The question addressed is at which pressure the lattice parameter a of Na3Sb (Pmm2) reaches 3.29 Å, within 0.01 Å. This is answered by LDA calculations in CP2K 2026.2. The choice of setting is confined to 0, 1, 2 and 4 GPa, as runs cannot be performed anywhere else.

A first run was made at 0 GPa, giving 3.39 Å. With the value so far being too high, the search is moved towards 2 GPa, because pressure usually shortens the lattice parameters. This run gives 3.29 Å. As the target is reached within the tolerance, the search is stopped. Two runs were made in all.